### LuSc2AlO6 (P-6m2): finding the right pressure for a target volume per atom

We want the volume per atom of LuSc2AlO6 (P-6m2) at 11.640 Å³, within 0.040 Å³, and need the pressure that gets us there. Method: r2SCAN, program: the unnamed code. The available settings are limited to 0, 1.5, 3 and 6 GPa, and the answer must be sought among these.

We started at 0 GPa and got 11.944 Å³. The value so far is too high. Since pressure lowers the volume per atom, the next run uses 1.5 GPa, which gives 11.846 Å³. A straight line through the last two runs hits the target at about 4.7 GPa. The nearest available setting is 6 GPa, which gives 11.574 Å³. With the target between 1.5 GPa and 6 GPa, the next run is at 3 GPa. It gives 11.752 Å³. This search ends without a match. The target, 11.640 Å³, lies between the results of the neighbouring settings 3 GPa and 6 GPa, and neither is close enough. 6 GPa comes nearest, giving 11.574 Å³. A linear estimate puts 11.640 Å³ at roughly 4.9 GPa.